# Finding the share of Se replaced by S that gives CsYHgSe3 (Cmcm) a chosen lattice parameter a

Using vdW-DF-cx in SIESTA, we will search for the share of Se replaced by S at which the lattice parameter a of CsYHgSe3 (Cmcm) comes to 4.14 Å, allowing a deviation of 0.01 Å. In this tutorial, the only settings we can run are 0, 16.7, 50, 83.3 and 100 %.

Starting at 16.7 %, the result is 4.20 Å. That is too high. With only one run, we do not yet know which way to go, so a second run is made at 50 %. It gives 4.14 Å. Since this lies within the tolerance, no further runs are needed.